Si5Ge6Sn (P3m1), volume per atom. Want 22.918 Å³, within 0.100 Å³. Will scan biaxial strain in the (0001) plane. PBEsol calculations in the unnamed plane-wave code. Settings are limited to -3, -1.5, 0, +1.5 and +3 %. Other values cannot be run.

Run 1, at 0 %, gives 22.392 Å³. +1.5 % is next, because stretching a crystal usually gives it more volume and the value so far is too low. It gives 22.946 Å³. This is within the tolerance of the target. The search ends.